**Finding the wanted net spin moment per atom among crystals that contain cobalt**

Using optB86b-vdW in VASP, we calculate the net spin moment per atom of 14 crystals that contain cobalt one at a time until one lies within 0.040 μB of 0.200 μB. Before the calculations, each structure was relaxed using PBE. For each candidate the density of states near the Fermi level is already known from previous calculations, as shown below.

| candidate | DOS within 0.2 eV of the Fermi level (states/eV per atom) |
|---|---|
| Co4Cu3Ag (I4/mmm) | 1.065 |
| FeCo3 (Pmm2) | 1.144 |
| Al2CoIr (P4/mmm) | 0.320 |
| Al2CoPt (P4/mmm) | 0.360 |
| Co4GeSn (P-6m2) | 1.408 |
| Co4NiRh2 (Imm2) | 1.384 |
| TiCo4Ge (P-6m2) | 1.070 |
| CoPd3B2 (Fmm2) | 0.636 |
| Co2Pt3Rh (P4/mmm) | 1.383 |
| Co4PtGe (P-6m2) | 1.264 |
| CoNi2Pt (C2/m) | 1.311 |
| VFeCoGe (F-43m) | 0.521 |
| MnCoNi6 (P4/mmm) | 1.198 |
| ZrCoH3 (Cmcm) | 0.426 |

Within crystals that contain cobalt, earlier results show that the net spin moment per atom is mostly larger when the density of states near the Fermi level is higher. Candidates are chosen with this in mind.

1. The search begins with Co4PtGe, which gives 0.927 μB.
2. The value is too high. CoPd3B2, with a lower density of states near the Fermi level of 0.636 states/eV per atom, comes next and gives 0.173 μB.

The result matches the target of 0.200 μB, so this is the crystal sought. The search ends after two runs.